Target: a density of 3.681 g/cm³ for Al7GaN8 (Cm), within 0.006 g/cm³. The pressure is varied in PBEsol runs with VASP 6.6.1. We can run at 0, 2.5, 5 and 7.5 GPa only.

A first run at 0 GPa yields 3.638 g/cm³. Pressure raises the density. With the current value too low, the next setting is 2.5 GPa, which yields 3.682 g/cm³.

This is within tolerance of the target, so the search ends. An interpolation between runs gives about 2.44 GPa for exactly 3.681 g/cm³.